## Finding the share of Ir replaced by Ru that gives Ir (fcc) a chosen Debye temperature

This section follows a search for the share of Ir replaced by Ru at which the Debye temperature of Ir (fcc) equals 460.8 K within 5.0 K, using PET-OMAD-S in UPET. We cannot choose the setting freely, because runs are possible only at 0, 25, 50, 75 and 100 %.

At 75 %, the starting point, the result is 542.5 K. That is too high, and a single run does not show which way to move, so a second run follows at 50 %. It gives 520.5 K. The last step went the right way but not far enough, so the next run is at 0 %, further on. It gives 462.1 K. Since this lies within the tolerance, no further runs are needed. In total the search took three runs.

All of the runs discussed so far are collected in the following table in the order they were carried out.

| share replaced (%) | elastic Debye temperature (K) |
|---|---|
| 75 | 542.5 |
| 50 | 520.5 |
| 0 | 462.1 |